Calculations with PBE+D3(BJ) in VASP are used to find the biaxial strain in the (0001) plane at which the density of TaWS4 (P-6m2) is 7.41 g/cm³, within 0.01 g/cm³. Calculations can be carried out only at -0.5, 0, +0.5 and +1 %.

At 0 %, the first calculation yields 7.54 g/cm³.

The current value is too high. It is known that stretching a crystal usually lowers its density. The search therefore moves to +1 %, which yields 7.41 g/cm³.

The result is within the tolerance, so the search is complete after two runs.